The aim is to find the pressure that brings the lattice parameter a of La2H2C (I-4m2) to 4.2789 Å, within 0.0300 Å. This is done by a sequence of calculations with LAK in VASP 6.6.1. The settings open to calculation are restricted to 0, 2, 4, 6 and 8 GPa.

A first calculation is made at 0 GPa, giving 4.3518 Å. Because the current result is too high and pressure usually shortens the lattice parameters, the search proceeds to 2 GPa. The value found there is 4.2263 Å. Between 0 GPa and 2 GPa, which are adjacent among the available settings, the result passes through the target of 4.2789 Å. Neither setting, however, gives a value within the tolerance. The nearest value, 4.2263 Å, is found at 2 GPa, and a straight line between the two results meets the target at about 1.2 GPa.